The question is at which biaxial strain in its plane the film height of TiSeS (single layer) comes to 2.915 Å to within 0.005 Å. It is answered by calculations with PBEsol in GPAW. Only the settings 0, +1, +2 and +3 % are available for the calculations.

First setting: +1 %. Result: 2.946 Å. Too high. To learn which direction lowers it, the next run is at +3 %, which gives 2.886 Å.

On a linear estimate the target lies at about +2.0 %. Of the settings available, +2 % is nearest. It gives 2.915 Å. This meets the target of 2.915 Å within the tolerance, and the search stops here.